The task is to determine the biaxial strain in the (010) plane that brings the density of AlIn2Cu3O6 (C2/m) to 5.545 g/cm³ ± 0.020 g/cm³, by calculations with MACE-MPA-0 in MACE 0.3.16. Only the settings 0, +1.5, +3 and +4.5 % can be computed.

Starting at 0 %, the calculation returns 5.804 g/cm³. The value so far is too high. Since stretching a crystal usually lowers its density, the next setting is +1.5 %. It gives 5.705 g/cm³. A straight line through the last two runs reaches the target at about +3.9 %. The nearest available setting is +4.5 %, which gives 5.498 g/cm³. Since the target falls between the values at +1.5 % and +4.5 %, +3 % is tried next. It gives 5.603 g/cm³. The search ends without a match. Settings +3 % and +4.5 % are neighbours, and their results bracket the target of 5.545 g/cm³. Neither is within the tolerance. The nearest result is 5.498 g/cm³, from +4.5 %. Linear interpolation places the target at about +3.8 %.

Below, the same runs appear in tabular form, earliest first.

```
strain (%)  density (g/cm³)
0                     5.804
1.5                   5.705
4.5                   5.498
3                     5.603
```